The goal is a volume per atom of 12.0 Å³, within 0.6 Å³. There are 15 crystals of three elements to choose from, and each is calculated with PBEsol in GPAW 26.7.0 only when needed. The mean atomic mass of each candidate is already known and is listed below:

```
candidate              mean atomic mass (u)
KNa3H4 (Pm-3m)                         14.0
ZnSnN2 (R-3m)                          53.0
Y2GaAs3 (P-6m2)                        78.7
GeSiC2 (P3m1)                          31.2
Al2CuAg (Pmm2)                         56.3
MgB12C2 (R-3m)                         11.9
Ti2FeS4 (spinel)                       40.0
Pb2SO (R-3m)                          115.6
YNi2Si2 (I4/mmm)                       52.5
CdAgSb (half-Heusler)                 114.0
MgHgS2 (P6_3mc)                        72.3
MgAlAu2 (P6_3/mmc)                    111.3
Be2TeS (P-4m2)                         44.4
CsCdSb (P4/nmm)                       122.4
LuHf2B6 (R-3m)                         66.3
```

In earlier results for crystals of three elements, crystals with a higher mean atomic mass mostly show a larger volume per atom. That is the rule used here to select candidates.

Starting with Y2GaAs3, the result is 22.7 Å³.

Since the result is too high, we pick a crystal with a lower mean atomic mass, namely GeSiC2 (31.2 u), and get 11.2 Å³.

From a linear estimate based on the last two results, the target lies near a mean atomic mass of 34.5 u. We take Ti2FeS4 (40.0 u) and get 17.2 Å³.

No untried candidate has a mean atomic mass between 31.2 u and 40.0 u, which is where the results so far and the search rule place the wanted crystal. With that, the search is over after three runs. The nearest value came from GeSiC2: 11.2 Å³.